At which pressure does the density of CsCuCl3 (P6_3/mmc) reach 4.033 g/cm³, to within 0.030 g/cm³? Calculations with SevenNet-0 in SevenNet answer the question. The available runs cover 0, 1, 2 and 3 GPa and nothing in between.

Starting from 0 GPa, the calculation gives 3.612 g/cm³. It is known that pressure raises the density. With the current value too low, the search moves to 2 GPa and obtains 4.014 g/cm³. With the target reached within the tolerance, no further runs are needed. In total the search took two runs.